The target is a minimum direct gap of 3.904 eV for ScInSi2O7 (C2), to within 0.020 eV. The setting varied is pressure, and each run uses PBEsol in GPAW 26.7.0. Calculations are available only at the following settings: 0, 3, 6 and 12 GPa.

At 0 GPa, the starting point, the result is 3.610 eV. Too low a value at the very first setting, which lies at one end of the range, leaves settings on one side only. Of these, 6 GPa is tried next and gives 3.791 eV.

On a straight line through the previous two results the target falls at about 9.7 GPa. Running at 12 GPa, the nearest setting, gives 3.912 eV. With that, the result lies within the tolerance, and the search stops after three runs.